**ZrB2 (P6/mmm): lattice parameter c as a function of share of Zr replaced by Nb**

Which share of Zr replaced by Nb gives ZrB2 (P6/mmm) a lattice parameter c of 3.4058 Å? The tolerance is 0.0100 Å. Runs with PET-OMAD-S in UPET 0.3.1 settle this. Only the settings 0, 33.3, 66.7 and 100 % are available for runs.

A first calculation at 33.3 % yields 3.4352 Å.

The value is too high. One run gives no direction. The second run, at 66.7 %, yields 3.3673 Å.

No available setting meets the target of 3.4058 Å. The two neighbouring settings 33.3 % and 66.7 % bracket it. Both results fall outside the tolerance. The nearest is 33.3 %, which gives 3.4352 Å. Linear interpolation puts the target near 48 %.